## Tuning the in-plane stress of Ni4CuAgSn2 (R-3m) by biaxial strain in the (0001) plane

Goal: find the biaxial strain in the (0001) plane at which Ni4CuAgSn2 (R-3m) has an in-plane stress of −4.6 GPa, within 0.4 GPa. We use PBE calculations in VASP. Values are available at -1.6, -0.8, +0.8 and +1.6 %. Other settings have no entries.

At +1.6 %, the first run gives 4.0 GPa. Because more stretching needs more tensile stress, a value that is too high calls for a move to +0.8 %. The run with +0.8 % gives 2.1 GPa.

Drawing a straight line through the last two results puts the target near −2.02 %. The closest setting we can use is −1.6 %. The result is −4.4 GPa. The result is within the tolerance, so no further run is needed.